We searched for the share of Ti replaced by W that brings the lattice parameter a of Ti3Se5S (single layer) to 3.3973 Å within 0.0090 Å, using r2SCAN in the unnamed plane-wave code. We can run at 0, 33.3, 66.7 and 100 % and at no other setting.

The first run, at 100 %, gives 3.2927 Å.
Since the first run was already at an end of the range and came out too low, all remaining settings lie on one side. 66.7 % is next and gives 3.3398 Å.
A straight line through the last two runs reaches the target near 26 %. The nearest available setting, 33.3 %, gives 3.3921 Å.
With 3.3921 Å at 33.3 %, the target of 3.3973 Å is met after three runs.